**Tuning the volume per atom of Zr2MnCoSe2 (R3m) by biaxial strain in the (0001) plane**

Using MACE 0.3.16 with MACE-MPA-0, we change the biaxial strain in the (0001) plane for Zr2MnCoSe2 (R3m) until its volume per atom lies within 0.01 Å³ of 16.87 Å³. Calculations are limited to the settings -3, -2, -1 and 0 %.

The first run, at 0 %, gives 17.15 Å³. The current result is too high. Because stretching a crystal usually gives it more volume, the step goes to -1 %. It gives 17.04 Å³. A linear estimate based on the last two runs gives about -2.5 %. The closest setting available is -3 %, with 16.86 Å³. The result is close enough to 16.87 Å³, and the search ends here.

The following table gives every run described above, listed in the order of execution.

| strain (%) | volume per atom (Å³) |
|---|---|
| 0 | 17.15 |
| -1 | 17.04 |
| -3 | 16.86 |